The aim was to find which of 12 crystals of three elements had a Debye temperature of 186 K, within 20 K. The Debye temperature was calculated with PET-OMat-S in UPET 0.3.1 for one candidate at a time. Earlier calculations had already provided the mean nearest-neighbour distance for each candidate, as shown below.

| candidate | structure | mean nearest-neighbour distance (Å) |
|---|---|---|
| TiAlN2 | P3m1 | 1.9413 |
| AlIn2N3 | I-4m2 | 2.0552 |
| AlIn4Sb5 | R3m | 2.8158 |
| Cu6SeS5 | Cm | 2.2326 |
| AlCuPd2 | I4/mmm | 2.6438 |
| HfPdBi | I4mm | 2.9108 |
| SrLi2Ga | R-3m | 2.8455 |
| AlGa5Sb6 | P31m | 2.6897 |
| RbSnBr3 | cubic perovskite | 3.1817 |
| ScVHg | I4mm | 2.8965 |
| Co2RhRu2 | R3m | 2.5718 |
| Nb3CN2 | I4/mmm | 2.1738 |

Among crystals of three elements, a larger mean nearest-neighbour distance had been found mostly to go with a lower Debye temperature in earlier results. The search made use of this trend. Starting with Co2RhRu2, the calculation gave 495 K. The value lay above the target, so the search moved to a larger mean nearest-neighbour distance. For RbSnBr3, with 3.1817 Å, the calculation gave 146 K. To raise the result, a candidate with a smaller mean nearest-neighbour distance was selected, namely HfPdBi (2.9108 Å). It gave 151 K. As the value fell short of the target, the next candidate was SrLi2Ga, whose mean nearest-neighbour distance was smaller at 2.8455 Å. The result was 197 K. With this result the search was complete, as the crystal met the target.